We determine the pressure at which the lattice parameter b of TaAlCu (Amm2) reaches 5.04 Å, within 0.01 Å, using r2SCAN calculations in the unnamed plane-wave code. Calculations are available only at 0, 2, 4 and 6 GPa.

The first run, at 4 GPa, gives 5.00 Å. It is known that pressure usually shortens the lattice parameters. As the result was too low, the search moved to 2 GPa and obtained 5.01 Å. Since the last step approached the target without reaching it, we go further, to 0 GPa, and obtain 5.03 Å. With this, the search for 5.04 Å is complete after three runs.